Identifying a candidate with the required formation energy among crystals of space group C2/m

Which of 12 crystals of space group C2/m has a formation energy of −2.9568 eV/atom, within 0.0900 eV/atom? To answer this, candidates are calculated one after another using MACE-MPA-0 in MACE. Earlier calculations give the following values of mean nearest-neighbour distance for the candidates.

```
candidate   mean nearest-neighbour distance (Å)
Ta3Nb4C7                                   2.23
BaScGa8                                    2.69
TiSiO4                                     1.81
KHf2RuO6                                   2.06
MgZn2O3                                    2.14
Ta6C5                                      2.16
Cd2SeS                                     2.76
Fe3Ni2Pt                                   2.54
Zr4Hf2C3N3                                 2.30
Sc3Al2BN6                                  1.84
ScGaCu2O4                                  1.91
Rb2LaLuS4                                  2.90
```

Previous results show a tendency, within crystals of space group C2/m, for a larger mean nearest-neighbour distance to go with a higher formation energy. This informs the order in which candidates are examined.

The search starts with Ta6C5, which gives −0.6795 eV/atom.

With the value above the target, a candidate with a smaller mean nearest-neighbour distance is needed, and TiSiO4 (1.81 Å) gives −2.9059 eV/atom.

That matches the target of −2.9568 eV/atom to within tolerance, so this crystal is the one sought, found after two runs.